Here we want to know what biaxial strain in the (0001) plane brings the mean nearest-neighbour distance of Si5GeC6 (P3m1) to 1.8753 Å, within a tolerance of 0.0020 Å. Each step is a calculation with SevenNet-l3i5 using SevenNet. Keep in mind that runs can only be done at the following settings: -4.5, -3, -1.5 and 0 %.

To begin, a run at 0 % yields 1.9035 Å. So far the value is too high. Since stretching a crystal usually moves its atoms apart, the next setting should lie on the side this points to, so we try -1.5 %. It gives 1.8919 Å.

Using a straight line through the two latest results, the estimate is about -3.6 %. The closest setting we can use is -3 %, and it yields 1.8749 Å. Since this lies within the tolerance, no further runs are needed.